### Screening of films with (010) faces for a target ionisation energy

Among 9 films with (010) faces, a crystal with an ionisation energy of 6.01 eV within 0.05 eV is sought. The ionisation energy is calculated for one candidate at a time, with r2SCAN+D4 in the unnamed code. For each candidate, the band gap has been obtained in earlier calculations. The values are as follows.

```
candidate         crystal structure    film  band gap (eV)
Li3Al2GaO6(010)                C2/m  12.8 Å          4.159
CsCN(010)                      Amm2  11.5 Å          4.908
SrZnO2(010)                    Pnma   6.6 Å          2.094
ZnBe3TeSe2S(010)                 Cm   3.8 Å          2.252
Mg2Zn3Te5(010)                  R3m   6.6 Å          2.429
Ga4CdBi4S(010)                  R3m   6.6 Å          0.393
AlGaAsP(010)                     Cm  11.8 Å          1.372
ZnCd3O4(010)                   C2/m   4.9 Å          0.241
AlGaIn2P4(010)                   Cm  10.1 Å          1.378
```

A trend is known from earlier results for films with (010) faces: a larger band gap mostly goes with a higher ionisation energy. It is applied here to guide the choice.

The search starts with Ga4CdBi4S(010), which gives 4.51 eV.

As the last value lies below the target, CsCN(010), with a larger band gap of 4.908 eV, follows. It yields 6.01 eV.

This crystal is therefore the one sought, and the search ends after two runs.